**Si4GeSnC2 (Pm): density as controlled by biaxial strain in the (100) plane**

The aim is to find the biaxial strain in the (100) plane at which Si4GeSnC2 (Pm) has a density of 4.093 g/cm³ (tolerance 0.020 g/cm³). Calculations were run with SevenNet-0 in SevenNet. The available settings are limited to 0, +1.5, +3 and +4.5 %.

At 0 %, the starting point, the result is 4.212 g/cm³.
The current value is too high, and stretching a crystal usually lowers its density. The search therefore continued with +1.5 %, which produced 4.136 g/cm³.
From a linear estimate the target should lie at roughly +2.3 %. The run is made at +3 %, the closest available setting, and returns 4.060 g/cm³.
No setting meets the target. The results for the neighbouring settings +1.5 % and +3 % lie either side of 4.093 g/cm³, but neither falls within the tolerance. The closer of the two is +3 %, at 4.060 g/cm³, and a straight line between them reaches 4.093 g/cm³ at about +2.3 %.